### A target density: choosing among crystals of four elements

The task: among 11 crystals of four elements, find one with a density of 3.0 g/cm³, within 0.2 g/cm³. Each candidate takes a rev-vdW-DF2 calculation in CP2K, run one after another.

Each candidate's mean atomic mass is already available:

| candidate | structure | mean atomic mass (u) |
|---|---|---|
| Ti2V2WC5 | R-3m | 44.15 |
| TiPtSe2S2 | C2/m | 77.50 |
| NaCu3Ru2S6 | C2/m | 50.68 |
| Ti3Nb3Al2C4 | P-3m1 | 43.69 |
| AlB2PN2 | I-4m2 | 17.93 |
| ReMoSe2S2 | Cm | 84.04 |
| Ta2WMoSe8 | Imm2 | 106.12 |
| Hf2VWSi4 | Pmmm | 88.01 |
| NbSbAs2F2 | P-6m2 | 67.08 |
| Zn3Cd2Te4Se | R3m | 101.03 |
| HfTiMo2Si4 | Pmm2 | 66.32 |

Earlier results for crystals of four elements show that those with a higher mean atomic mass mostly have a higher density. We use this to guide the choice.

We start with Zn3Cd2Te4Se. Its density comes out as 5.4 g/cm³. This lies above the target. A crystal with a lower mean atomic mass comes next, namely HfTiMo2Si4 (66.32 u), and the result is 7.0 g/cm³. The rule of thumb fails for HfTiMo2Si4: its result moved away from the target. The mean atomic mass is not the whole story, so we go on. To come down, we choose AlB2PN2, whose mean atomic mass is lower, at 17.93 u. Its result is 3.1 g/cm³. So this is the crystal we wanted, found after three runs.